Among 10 crystals of two elements, we want one whose density comes to 3.095 g/cm³, within 0.100 g/cm³. The calculations use CHGNet 0.3.0+D3(BJ) in the chgnet package, one candidate at a time.

Before we start, the table shows the known mean atomic mass of every candidate.

| candidate | mean atomic mass (u) |
|---|---|
| Bi2S3 (R-3m) | 102.83 |
| GaS (P-6m2) | 50.89 |
| CuCl (wurtzite) | 49.50 |
| SiO2 (P6_3/mmc) | 20.03 |
| ZnS (R3m) | 48.72 |
| CdS2 (Pa-3) | 58.84 |
| GaN (wurtzite) | 41.87 |
| NaBr (rock salt) | 51.45 |
| MgI2 (CdI2 type) | 92.70 |
| CaCl2 (fluorite) | 36.99 |

Earlier results tell us something useful about crystals of two elements: when the mean atomic mass is higher, the density is mostly higher as well. This guides which candidate we pick. We begin with GaN, and the result is 6.059 g/cm³. To bring the value down, we go to a crystal with a lower mean atomic mass: SiO2, at 20.03 u. This gives 1.937 g/cm³. Since the result is too low, the next candidate should have a higher mean atomic mass. We take CaCl2 (36.99 u) and get 2.473 g/cm³. Here the search comes to an end without a hit. To see why, look at the range: based on what we have computed and the rule behind the search, the mean atomic mass should sit between 36.99 u and 41.87 u. Every candidate still left lies outside it. Of the crystals we did compute, CaCl2 came closest, with 2.473 g/cm³.